Searching crystals of two elements for a target band gap

This part of the data set looks for a crystal among 11 crystals of two elements whose band gap is 8.9 eV, to within 0.2 eV. Candidates are calculated one after the other with sX-LDA in VASP 6.6.1. The crystal structures used here had already been relaxed with r2SCAN before these calculations were run. Each candidate's mean atomic mass was already known, and these values are collected below.

```
candidate	structure	mean atomic mass (u)
CdO	R3m	64
HgS	P3_221	116
ZrO2	P4_2/nmc	41
AlAs	wurtzite	51
Ga2Se3	Cc	75
Cu2O	antifluorite	48
CaF2	Pnnm	26
HgSe	rock salt	140
HfIr	P4/mmm	185
RhW	P4/mmm	143
Hg2C	antifluorite	138
```

For crystals of two elements, earlier results show that the mean atomic mass and the band gap mostly move in opposite directions, with a higher mean atomic mass usually meaning a smaller band gap. This pattern guided which candidates were tried.

The search begins with Ga2Se3, and the calculation gives 1.8 eV. To bring the value up, the search turns to CaF2, which has a lower mean atomic mass of 26 u. Its result is 8.9 eV. This crystal is therefore the one the search was looking for, found after two runs.